Screening films with (100) faces for a wanted value of the ionisation energy

Target: an ionisation energy of 7.0 eV, within 0.1 eV, among 10 films with (100) faces. Method: r2SCAN in VASP, one candidate per run. Structural relaxation was not part of these runs. It had been done before, with PBE. For each candidate, the table lists the band gap obtained in earlier calculations.

<table>
<tr><th>candidate</th><th>crystal structure</th><th>film</th><th>band gap (eV)</th></tr>
<tr><td>Ga3Sb2As(100)</td><td>Imm2</td><td>8.6 Å</td><td>0.9</td></tr>
<tr><td>NbVO4(100)</td><td>I-4m2</td><td>7.8 Å</td><td>0.2</td></tr>
<tr><td>CoSbS(100)</td><td>Pmn2_1</td><td>3.6 Å</td><td>0.3</td></tr>
<tr><td>CsClO3(100)</td><td>Pmn2_1</td><td>6.6 Å</td><td>6.0</td></tr>
<tr><td>TiSiO4(100)</td><td>Cmmm</td><td>12.6 Å</td><td>1.7</td></tr>
<tr><td>SiGe5(100)</td><td>Imm2</td><td>6.1 Å, H-capped</td><td>1.6</td></tr>
<tr><td>In5As4P(100)</td><td>I-4m2</td><td>4.3 Å</td><td>1.8</td></tr>
<tr><td>BiSbSe3(100)</td><td>Pnma</td><td>11.6 Å</td><td>1.2</td></tr>
<tr><td>InTe(100)</td><td>I4/mcm</td><td>12.9 Å</td><td>0.6</td></tr>
<tr><td>SnSiO4(100)</td><td>P-42_1m</td><td>9.1 Å</td><td>2.4</td></tr>
</table>

For films with (100) faces, earlier results suggest that the band gap and the ionisation energy mostly rise together. Candidates with a larger band gap are therefore expected to have a higher ionisation energy.

The first run is for CoSbS(100) and gives 5.0 eV. Because the last result falls short of the target, SnSiO4(100) is taken next for its larger band gap of 2.4 eV. Its result is 7.8 eV. A straight line through the last two results puts the target at a band gap of about 1.8 eV. Of the remaining candidates, In5As4P(100) comes nearest (1.8 eV), and it gives 5.4 eV. The search ends here without a match. From the results so far and the rule that guided the search, the wanted crystal should have a band gap between 1.8 eV and 2.4 eV, but none of the untried candidates falls in that range. The closest result was that of SnSiO4(100), with 7.8 eV.